**Mean nearest-neighbour distance of ZnGeAs2 (Ama2) as a function of share of Ge replaced by Si**

The target is a mean nearest-neighbour distance of 2.4284 Å ± 0.0040 Å for ZnGeAs2 (Ama2). The required share of Ge replaced by Si is found from SevenNet-l3i5 runs in SevenNet. The accessible settings are restricted to 0, 25, 50, 75 and 100 %.

At 75 %, the result is 2.3981 Å. The result lies below the target. To find the direction, we calculate at 50 % and obtain 2.4049 Å. Moving further in the same direction, to 25 %, yields 2.4280 Å. This is within tolerance, and the search ends.